## Crystals that contain gallium with a prescribed transverse speed of sound

A transverse speed of sound of 2.749 km/s, within 0.100 km/s, is sought among 12 crystals that contain gallium, calculating the candidates one by one with SevenNet-0 in SevenNet.

The mean atomic mass of each candidate is already known and is listed below.

\begin{tabular}{lrr}
\hline
candidate & structure & mean atomic mass (u) \\
\hline
AlGaB2N4 & P3m1 & 21.8 \\
Ga5Sb2AsP2 & Cm & 72.9 \\
Ga7Sb2P5 & R3m & 63.3 \\
Lu2AlGaO6 & Cm & 54.3 \\
Ga2O3 & R-3c & 37.5 \\
AlGaCoRu & P4mm & 64.2 \\
YScGa2O6 & P-3m1 & 36.9 \\
Sc4GaN5 & Immm & 32.0 \\
AlGaCdSe4 & I-4 & 75.0 \\
AlGa2InO6 & Cm & 37.7 \\
AlGaPN & P3m1 & 35.4 \\
GaIn3As4 & Pmm2 & 89.2 \\
\hline
\end{tabular}

For crystals that contain gallium, earlier results show that a higher mean atomic mass mostly goes with a lower transverse speed of sound, and this guides the choice.

First, Ga5Sb2AsP2 is calculated, giving 2.106 km/s. Since the result is too low, Ga7Sb2P5 is taken next, with its lower mean atomic mass of 63.3 u. It gives 2.250 km/s. The last two results, joined by a straight line, point to a mean atomic mass of about 30.0 u. Of the remaining crystals, Sc4GaN5, with 32.0 u, is closest and gives 4.877 km/s. A straight line through the last two results puts the target at a mean atomic mass of about 57.4 u. Of the crystals left, Lu2AlGaO6 comes nearest, at 54.3 u, and gives 2.740 km/s. This is the crystal in question, and no further candidates need be examined.